We seek a crystal with a band gap of 2.5 eV, within 0.1 eV, among 13 crystals that contain gallium. Each candidate is calculated in turn with PBEsol0, using VASP. All calculations start from structures that had been relaxed with PBE. The candidates and their known mean atomic masses are listed below.

```
candidate    structure  mean atomic mass (u)
Al3GaIn2As6       P3m1                    69
GaInCu2S4          I-4                    55
AlGa2BAs4           Pm                    60
Al3GaIn2N6        P3m1                    39
AlGaBP3           P3m1                    33
Al3GaIn2Sb6       P3m1                    93
YScGaN3           P3m1                    41
Ga4In2As3P3         Cm                    69
ScGaO3            Pnma                    33
AlGaInSb3         P3m1                    96
Ga2SbAs          P-4m2                    84
Al3GaIn2P6        P3m1                    47
GaAs          wurtzite                    72
```

In crystals that contain gallium, the band gap and the mean atomic mass have mostly varied in opposite directions in earlier results. The search relies on this tendency when choosing candidates.

The search starts with Al3GaIn2N6, which gives 2.8 eV. The result is above the target. Moving to a higher mean atomic mass leads to YScGaN3, whose mean atomic mass is 41 u. The calculation gives 2.5 eV. With this result the sought crystal is found. The search is complete.